For W2Mo2TeS7 (P3m1), we seek the biaxial strain in the (0001) plane at which the density comes to 7.271 g/cm³ within 0.010 g/cm³, using PET-OMAD-S+D3(BJ) calculations in UPET 0.3.1. Calculations are available only at 0, +0.75, +1.5 and +2.25 %, so the answer must be chosen from these settings.

At 0 %, the starting point, the result is 7.354 g/cm³.

Because stretching a crystal usually lowers its density, a value that is too high calls for a move to +0.75 %. That setting gives 7.272 g/cm³. The result is within the tolerance, which ends the search after two runs.